Search over strain along [0001] under uniaxial stress for a target transverse strain of WMo2 (CdI2 type)

The strain along [0001] under uniaxial stress is sought at which the transverse strain of WMo2 (CdI2 type) comes to -0.4 %, to within 0.1 %. Runs use PET-OMAD-S with UPET 0.3.1. Calculations are available only at -2.4, -1.2, +1.2 and +2.4 %.

At +2.4 %, the starting point, the result is -0.8 %.

The last result is too low. As a crystal that is stretched in one direction usually shrinks across it, the next candidate is -1.2 %, whose run gives 0.4 %.

The last two results, joined by a straight line, point to about +1.2 %. At +1.2 %, the nearest setting, the result is -0.4 %.

This is within the tolerance of the target, and the search ends after three runs.